Searching films that contain gallium for a wanted ionisation energy

I looked for an ionisation energy of 6.09 eV, within 0.04 eV, among 12 films that contain gallium. Each candidate was calculated in turn, using PW91 in SIESTA. Before these runs, the structures were relaxed with a different method, PBE. The table lists the band gap of every candidate. These values come from earlier calculations.

\begin{tabular}{lrrr}
\hline
candidate & crystal structure & film & band gap (eV) \\
\hline
AlGa2As3(010) & Imm2 & 12.2 Å & 1.04 \\
Li3Al2GaO6(10-10) & P31m & 4.6 Å & 2.21 \\
Sc2GaN3(10-10) & P-3m1 & 8.2 Å & 0.78 \\
Ga3AsP2(110) & – & 12 Å, As at the surface & 1.12 \\
AlGaInAs3(010) & – & 10 Å, As at the surface & 0.88 \\
Al5Ga5In5Sb6As9(010) & – & 10 Å, Sb at the surface & 0.35 \\
Al3Ga2Sb3As2(010) & Cm & 6.4 Å & 0.23 \\
GaP(110) & – & 12 Å, P at the surface & 1.20 \\
GaInP2(11-20) & R3m & 6.1 Å & 0.63 \\
GaTlTeSe(100) & P4/mbm & 4.2 Å & 0.96 \\
GaInN2(11-20) & R3m & 5.1 Å & 0.58 \\
AlGa2SbP2(11-20) & P3m1 & 8.1 Å & 1.00 \\
\hline
\end{tabular}

Among films that contain gallium, a larger band gap mostly goes with a higher ionisation energy. That guides the choice here.

The first run was for Al3Ga2Sb3As2(010). It gave an ionisation energy of 4.88 eV. That falls short. A crystal with a larger band gap should help, so I ran GaP(110), whose band gap is 1.20 eV. It gave 5.18 eV. The result was below the target. So I went to a larger band gap and chose Li3Al2GaO6(10-10) (2.21 eV). That gave 6.08 eV. The answer is Li3Al2GaO6(10-10), with 6.08 eV. I needed three runs in total.